Find one of 9 crystals of space group P2 whose formation energy is −2.50 eV/atom, within 0.10 eV/atom. You compute the candidates one after another using PBEsol in VASP. Previous calculations supply the volume per atom of all candidates, listed below.

| candidate | volume per atom (Å³) |
|---|---|
| TaNbAl2O8 | 10.040 |
| Hg2TeSe | 27.738 |
| MgZnW2O8 | 10.963 |
| ZnHgS2 | 19.797 |
| AlGa2InP2N2 | 16.275 |
| Sc5AlIn2N8 | 11.209 |
| TaVAl2O8 | 9.631 |
| Ti2Al5Pt | 15.523 |
| Si3SnO8 | 8.717 |

Earlier results for crystals of space group P2 show that a larger volume per atom mostly goes with a higher formation energy. We use this to choose the next candidate.

You start with Sc5AlIn2N8, which gives −1.37 eV/atom. Too high, so you choose Si3SnO8, whose volume per atom is smaller at 8.717 Å³. The calculation gives −2.44 eV/atom. The value is close enough to −2.50 eV/atom, so this crystal is the answer.